Tuning the lattice parameter a of NiSi2 (fluorite) by pressure

For NiSi2 (fluorite), the pressure is sought at which the lattice parameter a equals 5.3657 Å to within 0.0020 Å. The runs are done with r2SCAN in GPAW. The available settings are limited to 0, 1.5, 3 and 4.5 GPa.

Starting at 0 GPa gives a value of 5.3968 Å. It is known that pressure usually shortens the lattice parameters. The value so far being too high, 1.5 GPa was chosen next and gave 5.3805 Å.

A linear estimate points to roughly 2.9 GPa, so the next run is at the nearest setting, 3 GPa. It gives 5.3649 Å. This lies within the tolerance of the target, so the search ends.